## The longitudinal speed of sound of crystals of space group I4/mcm: a targeted screening

The task is to find, among 12 crystals of space group I4/mcm, a crystal with a longitudinal speed of sound of 6.6 km/s to within 0.1 km/s. Each candidate is calculated in turn with PBEsol in the unnamed plane-wave code.

The mean nearest-neighbour distance of each candidate is known from earlier calculations and is listed in the following table.

| candidate | mean nearest-neighbour distance (Å) |
|---|---|
| KInS2 | 2.698 |
| Ba3AlO5 | 2.177 |
| RuGe2 | 2.544 |
| CoGe2 | 2.480 |
| V2Co | 2.387 |
| CsInS2 | 2.737 |
| Ti5AlSb2 | 2.689 |
| Ta2Co | 2.544 |
| Th2Pd | 3.025 |
| FeBi2 | 2.889 |
| RbInS2 | 2.715 |
| In2Ir | 2.775 |

For crystals of space group I4/mcm, earlier results indicate that the longitudinal speed of sound is mostly lower where the mean nearest-neighbour distance is larger, and the search made use of this. The search starts with Th2Pd, for which the longitudinal speed of sound is 3.2 km/s. To raise the result, we choose a crystal with a smaller mean nearest-neighbour distance, V2Co at 2.387 Å, which gives 6.6 km/s. The search thus ends with this crystal as the one that was sought.